Which biaxial strain in the (100) plane gives Zr2N2O (I4/mmm) a volume per atom of 17.89 Å³, to within 0.02 Å³? We find out by calculating with PBEsol in VASP 6.6.1. We can only run calculations at 0, +1, +2 and +3 %, so those are the settings we have to work with.

Our first try is at 0 %, and it comes out at 17.56 Å³.

Right now we are too low. Here the physics helps: stretching a crystal usually gives it more volume. That points us to +2 %, which gives 17.77 Å³.

Fitting a straight line to the last two results, we land at roughly +3.1 %. The closest setting is +3 %, and there we get 17.88 Å³.

So +3 % is our answer, with 17.88 Å³. It takes three runs to get there.

Let's put every run in one table, in the order we made them.

<table>
<tr><th>strain (%)</th><th>volume per atom (Å³)</th></tr>
<tr><td>0</td><td>17.56</td></tr>
<tr><td>2</td><td>17.77</td></tr>
<tr><td>3</td><td>17.88</td></tr>
</table>